**A chosen electron affinity sought among films that contain tellurium**

Target: an electron affinity of 3.59 eV within 0.04 eV, among 13 films that contain tellurium. Each candidate is calculated in turn with PBEsol in VASP 6.6.1. Prior structure relaxation: PBE. From previous calculations, the candidates have the following band gaps:

| candidate | crystal structure | film | band gap (eV) |
|---|---|---|---|
| In2TeS(100) | Pmn2_1 | 8.5 Å | 1.133 |
| Zn3Te2S(100) | I-4m2 | 6.3 Å | 1.336 |
| Rb2TeCl6(111) | Fm-3m | 18.3 Å | 2.650 |
| GaCuTe2(110) | I-42d | 8.6 Å | 0.887 |
| ZnBe3TeSe2S(010) | Cm | 3.8 Å | 1.737 |
| Sb4Te3Se3(110) | C2/m | 7.0 Å | 0.804 |
| Cd2TeSe(11-20) | P3m1 | 4.5 Å | 2.150 |
| ZnCdTeSe(11-20) | R3m | 8.8 Å | 1.409 |
| Cd3Te2S(100) | I-4m2 | 6.8 Å | 1.150 |
| TlMo3Te3(0001) | P6_3/m | 9.2 Å | 0.182 |
| P2Te3(010) | Pnma | 5.8 Å | 0.314 |
| KScTeS(11-20) | R3m | 6.1 Å | 1.085 |
| Li2Ga2TeSe3(11-20) | – | 8 Å, Te at the surface | 1.191 |

Among films that contain tellurium, those with a larger band gap have mostly had a smaller electron affinity in earlier results, which guides the search.

1. For P2Te3(010), the first candidate, electron affinity is 4.50 eV.
2. The value is above the target, so the next candidate has a larger band gap. This is ZnBe3TeSe2S(010) (1.737 eV), which gives 3.83 eV.
3. Linear estimate for band gap: about 2.247 eV. Next Cd2TeSe(11-20), the nearest remaining at 2.150 eV: 3.61 eV.

Close enough to 3.59 eV, so this is the crystal sought.